Step by step: setting the density of states near the Fermi level of HfCoNi2Si4 (Pm) with the strain along [100] under uniaxial stress

We look for the strain along [100] under uniaxial stress at which HfCoNi2Si4 (Pm) has a density of states near the Fermi level of 0.381 states/eV per atom. A result within 0.004 states/eV per atom of this counts as a match. All runs use LAK in VASP. The crystal structures used here were relaxed beforehand with a different method, PBEsol. To answer this, we work with a short list of settings: -2, -1, 0, +1 and +2 %. No other settings can be used for the runs.

Our first calculation is at 0 %, and the result is 0.423 states/eV per atom. We are too high so far. A single run does not show which way to go, so a second run at -2 % is needed. It gives 0.472 states/eV per atom. If we draw a straight line through the last two results, it meets the target at roughly +1.7 %. We take the closest available setting, +2 %, and get 0.382 states/eV per atom. This is close enough to the target of 0.381 states/eV per atom, so the search ends after three runs.

Here is a summary of each run in this example, in the same order as they were carried out.

<table>
<tr><th>strain (%)</th><th>DOS within 0.2 eV of the Fermi level (states/eV per atom)</th></tr>
<tr><td>0</td><td>0.423</td></tr>
<tr><td>-2</td><td>0.472</td></tr>
<tr><td>2</td><td>0.382</td></tr>
</table>